Which of 10 films with (110) faces reaches a surface energy of 0.87 J/m² within 0.08 J/m²? I address this with PBEsol calculations in VASP, one candidate after another.

The table gives the mean nearest-neighbour distance of every candidate, as obtained in earlier calculations.

| candidate | crystal structure | film | mean nearest-neighbour distance (Å) |
|---|---|---|---|
| FeCoNi(110) | I4mm | 6.9 Å | 2.395 |
| CdCoIrSi(110) | P4mm | 4.0 Å | 2.401 |
| NiPdSiGe(110) | Pmm2 | 9.3 Å | 2.398 |
| FeNiPt2(110) | Pmmm | 8.6 Å | 2.582 |
| Ag3IBr2(110) | I4/mmm | 8.7 Å | 2.808 |
| BC2N(110) | P222_1 | 5.1 Å | 1.392 |
| AgBr(110) | rock salt | 14.0 Å | 2.772 |
| Al(110) | fcc | 4.3 Å | 2.828 |
| TaAs2(110) | C2/m | 12.5 Å | 2.591 |
| YHg(110) | CsCl type | 7.8 Å | 3.138 |

Since earlier results for films with (110) faces mostly pair a larger mean nearest-neighbour distance with a lower surface energy, I use the mean nearest-neighbour distance to pick which candidate to try. The first candidate is BC2N(110), for which I obtain 2.41 J/m². Too high. A crystal with a larger mean nearest-neighbour distance comes next, namely NiPdSiGe(110) at 2.398 Å, which gives 0.90 J/m². This crystal matches the target of 0.87 J/m² within the tolerance, so it is the one I was looking for. The search took two runs.